**Searching crystals that contain potassium for a target band gap**

Target: a band gap of 1.94 eV, within 0.30 eV. Candidates: 13 crystals that contain potassium. Method: r2SCAN in VASP 6.6.1, one candidate per run. Structures come from a prior relaxation with PBE. Known mean atomic masses of the candidates:

| candidate | structure | mean atomic mass (u) |
|---|---|---|
| K5Br4Cl | I4/mmm | 55.1 |
| K3NbO8 | I-42m | 28.2 |
| Rb3KCl2F2 | Pm | 50.5 |
| K2NaScF6 | Fm-3m | 26.0 |
| KSbP2 | Fd-3m | 55.7 |
| KBiP2Se6 | P2_1 | 78.4 |
| KBiO2 | R-3m | 70.0 |
| KNbF6 | P4_2/mcm | 30.7 |
| K2NaNb3S9 | P3m1 | 44.6 |
| K2Sn2CS | P3m1 | 59.9 |
| KNaNb2O6 | R3 | 34.4 |
| KLaSn2O6 | P4/mmm | 51.1 |
| KMgF3 | cubic perovskite | 24.1 |

In earlier results for crystals that contain potassium, those with a higher mean atomic mass mostly have a smaller band gap. The choice of candidate follows this trend. The search starts with K5Br4Cl, which gives 5.00 eV. A higher mean atomic mass should lower the result, so KBiP2Se6 (78.4 u) follows and gives 2.08 eV. This crystal is the one sought, and the search ends.